Finding the biaxial strain in the (0001) plane at which WMoSe2S2 (P-6m2) reaches a set strain normal to the plane

I want the biaxial strain in the (0001) plane at which WMoSe2S2 (P-6m2) has a strain normal to the plane of −0.39 %, to within 0.04 %. The runs are PBEsol+D3(BJ)-ATM calculations in the unnamed plane-wave code. My calculations are restricted to -1, -0.5, +0.5 and +1 %, so the answer has to come from those runs.

I start at −0.5 %, which gives 0.21 %.

The value so far is too high. Since a crystal that is stretched in a plane usually gets thinner across it, I moved to +0.5 %, which gives −0.19 %.

Drawing a straight line through the last two results, I expect the target near +1.00 %. I run the closest setting, +1 %, and get −0.38 %.

This is close enough to −0.39 %, and the search ends.